The aim is to locate the biaxial strain in the (111) plane for which SiC (zinc blende) has an electronic permittivity of 7.01, accurate to 0.01, and VASP calculations at the AM05 level serve this purpose. Because runs can be performed only at -1, 0, +1 and +2 %, the discussion that follows is confined to these settings.

The first run, at 0 %, gives 7.05. Being too high, the value calls for a second run to find the direction, and at +2 % this yields 7.15. Drawing a straight line through the last two points suggests roughly -0.8 %, so the run is made at the nearest setting, -1 %, which yields 7.01. This value is within the tolerance of the target, so no further runs were needed, and the search was complete after three runs.